Biaxial strain in the (001) plane as a control on the density of Fe (bcc)

The aim here is to find the biaxial strain in the (001) plane at which Fe (bcc) attains a density of 7.85 g/cm³, to within 0.01 g/cm³. The density is computed with PET-OMat-S in UPET. Calculations are available only at the following settings: 0, +1, +2 and +3 %.

The search opens with a run at 0 %, which gives 8.14 g/cm³. The current value is too high, and the physics offers a clear guide here: stretching a crystal usually lowers its density. Following this, the search turns to +1 %, where the value is 8.04 g/cm³.

A straight line through the last two runs reaches the target at about +2.9 %. The nearest available setting is +3 %, which gives 7.85 g/cm³. That result is close enough to the target, so no further runs are needed. In total the search took three runs.